Which of the 14 crystals that contain cadmium has a transverse speed of sound of 2.026 km/s, to within 0.050 km/s? The transverse speed of sound is calculated for one candidate at a time with PBEsol in the unnamed code.

The mean atomic mass of each candidate is already known and is listed below.

```
candidate            mean atomic mass (u)
Zn2Cd3Hg3Se8 (Cmm2)                   106
Cd8Cu3Pt (Pm-3m)                      107
NaCdP (P6_3mc)                         55
ZnCd3Te2Se2 (Cmm2)                    102
CdAg2Au (P-3m1)                       131
Al4CdAs4Te (R3m)                       65
BaNa2CdSb2 (Pmc2_1)                    90
InCd2AgSe4 (I-42m)                     95
CdCu2SnSe3S (Cm)                       78
GaInCdTe4 (I-4)                       115
Cd2Ge2AsP3 (C2)                        67
CdCu2SiTe3Se (Cm)                      91
Cd6SeS5 (P-4m2)                        76
Zn3CdSe2S2 (R3m)                       66
```

The choice of candidate is guided by earlier results for crystals that contain cadmium: in these, the mean atomic mass and transverse speed of sound mostly move in opposite directions, so a higher mean atomic mass points to a lower transverse speed of sound.

First, Zn3CdSe2S2 is calculated, giving 2.283 km/s.

As the value exceeds the target, a crystal with a higher mean atomic mass is chosen next. This is CdCu2SnSe3S, at 78 u, and the result is 1.994 km/s.

This is the crystal the search was looking for, so it ends here.